At what strain along [0001] under uniaxial stress does the mean nearest-neighbour distance of Te (P3_221) come to 2.907 Å within 0.001 Å? I determined this with PBE calculations in the unnamed code. The available runs cover 0, +1.2, +2.4 and +3.6 % and nothing in between.

My first calculation is at 0 %. It gives 2.889 Å. With the value too low, I used what is known from physics: stretching a crystal usually moves its atoms apart. That pointed me to +2.4 %, and the run gave 2.901 Å. From a straight line through the last two runs I expect the target near +3.6 %, so I go to +3.6 %, the closest available. The result is 2.907 Å. That is within the tolerance, so I ended the search here after three runs.